**Progress report: searching crystals that contain copper for a chosen density**

Which of the 9 crystals that contain copper reaches a density of 3.860 g/cm³, within 0.300 g/cm³? We answer this by calculating candidates one at a time with PBE in Quantum ESPRESSO. The mean atomic mass is already known for each candidate and is listed in the table below.

| candidate | mean atomic mass (u) |
|---|---|
| Rb3CuO2 (R-3c) | 58.7 |
| MgCuSe2 (P3m1) | 61.4 |
| LiCuH2 (P6_3/mmc) | 18.1 |
| NiCu2Hg (P4/mmm) | 96.6 |
| CuRh3 (Pmmm) | 93.1 |
| InCuIr4O8 (F-43m) | 76.8 |
| Cu2AuAsS4 (P-42m) | 65.9 |
| GaCu3 (P6_3/mmc) | 65.1 |
| SrCu3Ru4O12 (Im-3) | 43.7 |

We let earlier results guide the search. For crystals that contain copper, those with a higher mean atomic mass have mostly shown a higher density. For the first candidate, GaCu3, the result is 8.595 g/cm³. The result is above the target, which points to a crystal with a lower mean atomic mass. Next is LiCuH2 (18.1 u), giving 4.080 g/cm³. The target is reached by LiCuH2, at 4.080 g/cm³. In total the search took two runs.